## Biaxial strain in the (100) plane required for a target volume per atom in Hf2V2CN3 (C2/m)

Target: a volume per atom of 10.859 Å³ for Hf2V2CN3 (C2/m), within 0.020 Å³. Variable: biaxial strain in the (100) plane. Method: r2SCAN in the unnamed plane-wave code. The available settings are limited to 0, +1, +2 and +3 %.

The search begins at +2 %, with a result of 10.711 Å³.

Current result: too low. Because stretching a crystal usually gives it more volume, the search moves to +3 %. Result: 10.856 Å³. The target is 10.859 Å³, and this result is within tolerance. The search ends after two runs.